The mean nearest-neighbour distance of Cd3Te2Se (Imm2) as we varied the biaxial strain in the (010) plane

The question was at which biaxial strain in the (010) plane the mean nearest-neighbour distance of Cd3Te2Se (Imm2) would reach 2.6928 Å, within 0.0010 Å, and we answered it with bond-order calculations in LAMMPS. Only the settings -1.5, -0.75, 0, +0.75 and +1.5 % are admissible for the calculations.

We opened with a run at 0 %. It returned 2.6853 Å. Since stretching a crystal usually moves its atoms apart, and our value was too low, we went to +1.5 % next. It came out at 2.6993 Å.

We drew a straight line through the last two points, which hit the target near +0.80 %. We ran at +0.75 %, the closest setting we had, and got 2.6928 Å. That landed within the tolerance, which ended the search.